## Screening crystals that contain zirconium for a wanted formation energy

Target: a formation energy of -2.106 eV/atom, within 0.100 eV/atom, for one of 13 crystals that contain zirconium. Calculations are done one at a time with PBE in GPAW.

From previous calculations, the volume per atom of each candidate is listed below.

```
candidate,structure,volume per atom (Å³)
ZrGa2,Fddd,18.745
ZrHfVO6,P3m1,10.389
Zr2SiPbO8,I-4,11.324
ZrNb2Pb3O9,Cmm2,14.034
PbZrO3,P4mm,14.875
ZrHfC2,P4/mmm,12.810
ZrMoH2O6,R-3,9.245
ZrAl2PbSe6,I-42m,23.064
ZrNb5N6,Cmmm,10.944
Ca2ZrTiO6,P4/mmm,12.973
CaZrRh6Si4,P6/mmm,16.007
ZrHfGe2O8,Cmm2,11.336
ZrSi3Ge4,Amm2,24.077
```

Choice of candidate uses a trend from earlier results: among crystals that contain zirconium, those with a larger volume per atom mostly have a higher formation energy.

For Zr2SiPbO8, taken first, the formation energy is -2.531 eV/atom.

The result lies below the target. The next candidate therefore has a larger volume per atom: Ca2ZrTiO6, at 12.973 Å³, which gives -3.078 eV/atom.

Contrary to the guide, Ca2ZrTiO6 gives a result further from the target. The search goes on with the volume per atom as a rough pointer only. To bring the value up, CaZrRh6Si4 is chosen (volume per atom 16.007 Å³, larger). Result: -0.821 eV/atom.

By a straight-line estimate the target lies at a volume per atom of about 14.280 Å³. Next is ZrNb2Pb3O9 (14.034 Å³), the closest left: -2.136 eV/atom.

Close enough to -2.106 eV/atom, so this crystal is the answer. Stopped after four runs.